Screening crystals that contain antimony for a given band gap

This entry searches 10 crystals that contain antimony for one with a band gap of 0.871 eV, within 0.060 eV. Candidates are calculated one by one with r2SCAN in VASP. Before these calculations, all structures had been relaxed with PBEsol.

Known mean atomic mass for each candidate:

| candidate | mean atomic mass (u) |
|---|---|
| ZnSiSb2 (P4/mmm) | 84.25 |
| CaReBiSb (I4/mmm) | 139.26 |
| SnSbClO2 (Cmcm) | 61.58 |
| HgGeSb2 (R3m) | 129.19 |
| Al2SbP (P-4m2) | 51.67 |
| Sr2SbF (P4/mmm) | 79.00 |
| Ca4SbPO (Cmcm) | 47.01 |
| Cs2AgSbBr6 (P4/mmm) | 97.49 |
| CeAgSb2 (P4/nmm) | 122.88 |
| Sb2O5 (Cmcm) | 46.22 |

For crystals that contain antimony, earlier results indicate that the band gap is mostly smaller where the mean atomic mass is higher. The search uses this to decide which candidate to try.

1. First candidate: HgGeSb2, with 0.000 eV.
2. Below the target. A lower mean atomic mass is needed, so ZnSiSb2 comes next, with 84.25 u. Its result is 0.000 eV.
3. Too low, so the search moves to a lower mean atomic mass. Sb2O5 has 46.22 u and gives 0.900 eV.

This crystal meets the target. Done.